Which thickness of a film with (010) faces gives Mg2CdHgTe4 (Cm) a minimum direct gap of 1.46 eV, within 0.03 eV? Runs with PBE in VASP 6.6.1 settle it. The available settings are 4.7, 7, 9.3 and 11.7 Å, and no others can be run.

First run: 4.7 Å, result 2.07 eV. Starting at the extreme setting left a value that is too high. Every remaining setting lies on one side. The next run uses 9.3 Å and gives 1.58 eV. The last step went the right way but not far enough. At 11.7 Å, further on, the result is 1.45 eV. This is within the tolerance of the target, so the search ends.

All runs described above are collected here in the order of execution.

| thickness (Å) | minimum direct gap (eV) |
|---|---|
| 4.7 | 2.07 |
| 9.3 | 1.58 |
| 11.7 | 1.45 |